# Which of the crystals that contain gallium has the wanted band gap

Which of 12 crystals that contain gallium has a band gap of 1.3 eV, within 0.1 eV? We calculate the band gap for one candidate at a time, using LDA in SIESTA. We start from values found in earlier calculations. The following table gives the mean nearest-neighbour distance for each candidate.

| candidate | structure | mean nearest-neighbour distance (Å) |
|---|---|---|
| GaInBiAs | R3m | 2.5644 |
| GaAgTeSe | Cm | 2.6466 |
| AlGa4Sb2As2P | Cm | 2.4441 |
| LiGaO2 | Pna2_1 | 1.8667 |
| GaInSb2 | R3m | 2.6818 |
| GaIn5N6 | Cm | 2.0613 |
| Al3Ga3Sb2As3P | Cm | 2.4420 |
| Sc2GaInO6 | P-6m2 | 2.0169 |
| Mn6GaSnC2 | P4/mmm | 2.0422 |
| NbGa3 | I4/mmm | 2.6503 |
| AlGaSbP | Pmm2 | 2.4534 |
| AlGa2InSb4 | Pmm2 | 2.6664 |

Among crystals that contain gallium, a larger mean nearest-neighbour distance has mostly gone with a smaller band gap in earlier results. This helps us decide which candidate to try.

We start the search with GaIn5N6 and obtain 0.0 eV.

The value is below the target. We therefore choose LiGaO2, which has a smaller mean nearest-neighbour distance of 1.8667 Å, and obtain 3.3 eV.

Drawing a straight line through the last two results, we expect the target near a mean nearest-neighbour distance of 1.9846 Å. The closest remaining candidate is Sc2GaInO6 at 2.0169 Å, and it gives 2.4 eV.

That is too high, so next we pick a crystal with a larger mean nearest-neighbour distance: Mn6GaSnC2, at 2.0422 Å. It gives 0.0 eV.

In all, four runs were made, and none produced the crystal we were after. The rule that steered the search, read together with these results, places the wanted mean nearest-neighbour distance between 2.0169 Å and 2.0422 Å. No untried candidate has a value there. The closest was Sc2GaInO6, at 2.4 eV.